For BaCaSi4 (C222_1), the task is to tune the biaxial strain in the (010) plane until the density is 3.375 g/cm³, within 0.006 g/cm³. Each setting is calculated with PBEsol in GPAW 26.7.0. Only the settings 0, +0.75, +1.5 and +2.25 % are available for runs.

At 0 %, the starting point, the result is 3.486 g/cm³. Our current value was too high. Physics helps here: stretching a crystal usually lowers its density. That fixes the side of the next setting, +1.5 %, and the run there gave 3.410 g/cm³. A linear estimate from the two most recent runs gives about +2.19 %. The nearest available setting is +2.25 %, which yields 3.372 g/cm³. That result falls inside the tolerance, and the search ends after three runs.